The question is which of 14 crystals that contain cadmium has a formation energy of -1.36 eV/atom, within 0.10 eV/atom. The formation energy is calculated for one candidate at a time with SevenNet-l3i5 in SevenNet 0.13.0.

For each candidate we already have the mean nearest-neighbour distance from earlier calculations:

| candidate | structure | mean nearest-neighbour distance (Å) |
|---|---|---|
| MgCd2Hg3S6 | P3m1 | 2.56 |
| YCd4PO4 | P4/mmm | 2.35 |
| MgZn2CdS4 | P3m1 | 2.40 |
| MgZn2Cd3O6 | P3m1 | 2.08 |
| LiAl2Cd2 | P4/nmm | 2.78 |
| Zn3CdS4 | Amm2 | 2.37 |
| MgCd3O4 | Pm-3m | 2.35 |
| SrCd2F6 | P-3m1 | 2.38 |
| MgCd2Se2S | I-4m2 | 2.59 |
| ScCdGe | P6_3mc | 2.77 |
| CdPb2Te3 | P-3m1 | 3.18 |
| CdNi2Ru | Heusler | 2.62 |
| La2CdSiO6 | R-3 | 1.99 |
| BaCdSb2 | I4/mmm | 3.21 |

Earlier results show that, for crystals that contain cadmium, those with a larger mean nearest-neighbour distance mostly have a higher formation energy. The choice of candidates follows this.

For the first calculation I took BaCdSb2. The result is -0.62 eV/atom. The value is above the target. A crystal with a smaller mean nearest-neighbour distance is needed, so I took LiAl2Cd2 (mean nearest-neighbour distance of 2.78 Å), and it gives 0.03 eV/atom. With LiAl2Cd2 the value went the wrong way, contrary to the expected trend. The mean nearest-neighbour distance clearly does not determine everything. Since the result is too high, I moved to a crystal with a smaller mean nearest-neighbour distance, namely YCd4PO4 (2.35 Å), which gives -1.25 eV/atom. Since the result is too high, I moved to a crystal with a smaller mean nearest-neighbour distance, namely MgZn2Cd3O6 (2.08 Å), which gives -1.38 eV/atom. With this result the crystal counts as a match for -1.36 eV/atom, and no further candidates need to be checked.